**A search among crystals that contain tellurium for a given elastic constant C12**

One of 10 crystals that contain tellurium with an elastic constant C12 of 36.66 GPa, within a tolerance of 2.00 GPa, is sought. The candidates are calculated in turn with Stillinger-Weber, using LAMMPS. The table below lists the mean nearest-neighbour distance of the candidates, as obtained in earlier calculations.

```
candidate,mean nearest-neighbour distance (Å)
Hg5Te2Se3 (R3m),2.67
Zn2CdTeSe2 (P3m1),2.53
Zn3CdTe2SeS (P3m1),2.52
Zn3CdTeS3 (P3m1),2.42
Cd5Hg2TeS6 (R3m),2.54
ZnHg3Te2S2 (P3m1),2.54
Zn3Cd2TeS4 (R3m),2.43
Hg6TeS5 (P3m1),2.55
Hg3Te2Se (P3m1),2.71
Zn8Hg2Te4SeS5 (R3m),2.46
```

The selection makes use of the observation, from earlier results for crystals that contain tellurium, that a larger mean nearest-neighbour distance is mostly accompanied by a lower elastic constant C12.

For the first candidate, Zn2CdTeSe2, the calculation gives 47.10 GPa. This result is too high, so a crystal with a larger mean nearest-neighbour distance is taken next: Hg6TeS5, with a mean nearest-neighbour distance of 2.55 Å. It gives 50.60 GPa. The calculation for Hg6TeS5 leads away from the target, contrary to the rule of thumb. Other factors besides the mean nearest-neighbour distance must be involved, and the search is resumed. Since the value exceeds the target, a candidate with a larger mean nearest-neighbour distance is chosen, namely Hg5Te2Se3 (2.67 Å). The calculation yields 36.24 GPa. This crystal is therefore the one that was sought, and the search ends.